## Finding a desired band gap among crystals of space group I-43m

Target: a band gap of 1.601 eV, within 0.100 eV. Candidates: 9 crystals of space group I-43m. Method: r2SCAN in the unnamed plane-wave code, one candidate per run.

Known values of mean nearest-neighbour distance from earlier calculations:

| candidate | mean nearest-neighbour distance (Å) |
|---|---|
| Na3SbS4 | 2.57 |
| Co | 2.30 |
| Na3SbSe4 | 2.71 |
| Na3NbSe4 | 2.66 |
| GaIn3P4 | 2.53 |
| K3SbS4 | 2.66 |
| Na3TaSe4 | 2.65 |
| Na3PSe4 | 2.51 |
| Fe | 2.39 |

For crystals of space group I-43m, mean nearest-neighbour distance and band gap mostly rise together in earlier results. A larger mean nearest-neighbour distance therefore suggests a larger band gap.

The search begins with Fe, which gives 0.000 eV. Below the target, the search moves to a larger mean nearest-neighbour distance and takes Na3SbS4 (2.57 Å). This gives 2.432 eV. By a straight line through the last two points, the target lies near a mean nearest-neighbour distance of 2.51 Å. We take Na3PSe4, with 2.51 Å, and obtain 1.538 eV. It meets the target within the tolerance. The search ends after three runs.